We want to know at which biaxial strain in the (0001) plane the minimum direct gap of SiGe (P3m1) reaches 0.6 eV, within 0.1 eV. We answer this with WC calculations in ABINIT 10.8.3. The atomic positions and cell shapes had already been relaxed with PBEsol, not with the method used for these calculations. Runs are available at -0.75, 0, +0.75 and +1.5 % and at no other settings.

The first run, at +0.75 %, gives 0.8 eV. The result is higher than wanted. Which way to move is not yet known from one run, so the next calculation is at 0 %. It gives 1.0 eV.

Fitting a straight line through the last two runs, we expect the target near +1.50 %. The closest setting available is +1.5 %, and there the result is 0.6 eV. That is within the tolerance, and the search stops here, after three runs in total.